The volume per atom of AlAgO2 (R-3m) is to reach 13.86 Å³, within 0.10 Å³, by a suitable choice of share of Al replaced by Sc. Calculations with r2SCAN in VASP 6.6.1 find it. Only the settings 0, 33.3, 66.7 and 100 % can be used for runs.

A first run at 0 % yields 11.00 Å³.

Since the first run sat at the end of the range and came out too low, the search can move in one direction only. Step: 33.3 %, giving 11.87 Å³.

Right direction, but not far enough. Going on to 100 % gives 13.87 Å³.

This matches 13.86 Å³ within the tolerance, which ends the search.

Exactly 13.86 Å³ would lie at about 99.7 %, by interpolation between the runs.